Here we search for the pressure that brings the density of states near the Fermi level of HfTi2TaSi4 (Pmmm) to 0.567 states/eV per atom within 0.005 states/eV per atom, using PBEsol in SIESTA 5.4.2. Keep in mind that the structures were not relaxed with the same method: the relaxation was done with r2SCAN. The available settings are 0, 4, 8, 12 and 16 GPa, and no others can be used for a run.

We begin with 0 GPa, which gives 0.588 states/eV per atom. With the first run at one end of the range giving too high a value, the search can only continue toward the other end. The next step is 4 GPa, which yields 0.569 states/eV per atom. With this, we are within the tolerance of the target, and no further runs are needed.